Among 9 films with (100) faces that contain phosphorus, the aim is to find a crystal with an ionisation energy of 4.599 eV, within 0.020 eV. Each candidate is calculated in turn, using PBE in VASP 6.6.1.

The following table gives the mean nearest-neighbour distance of the candidates, taken from calculations made earlier.

| candidate | crystal structure | film | mean nearest-neighbour distance (Å) |
|---|---|---|---|
| In3Sb2P(100) | I-4m2 | 6.8 Å | 2.728 |
| AlGa2P3(100) | Cmc2_1 | 5.8 Å | 2.350 |
| Ga5AsP4(100) | Imm2 | 7.9 Å | 2.369 |
| Al2GaAs2P(100) | I-4m2 | 6.0 Å | 2.420 |
| Ga2AsP(100) | – | 8 Å, As at the surface | 2.376 |
| Al3PN2(100) | Imm2 | 5.0 Å | 1.930 |
| In5SbAs2P2(100) | Imm2 | 8.7 Å | 2.621 |
| AlIn4P5(100) | Imm2 | 8.3 Å | 2.478 |
| GaAlP2(100) | P-4m2 | 9.7 Å | 2.359 |

Among films with (100) faces that contain phosphorus, earlier results show that those with a larger mean nearest-neighbour distance mostly have a lower ionisation energy. This guides the choice of the next candidate. The first calculation, for Al3PN2(100), yields 5.214 eV. With the last result too high, GaAlP2(100) is chosen next for its larger mean nearest-neighbour distance of 2.359 Å. Its calculation gives 5.506 eV. Here the rule of thumb fails: GaAlP2(100) moves the result away from the target, showing that the mean nearest-neighbour distance alone does not determine it. The workflow continues with another candidate. Since the result lies above the target, a crystal with a larger mean nearest-neighbour distance is taken next: In3Sb2P(100), at 2.728 Å, which gives 4.602 eV. The result matches the target of 4.599 eV within the tolerance, so the search stops with this crystal.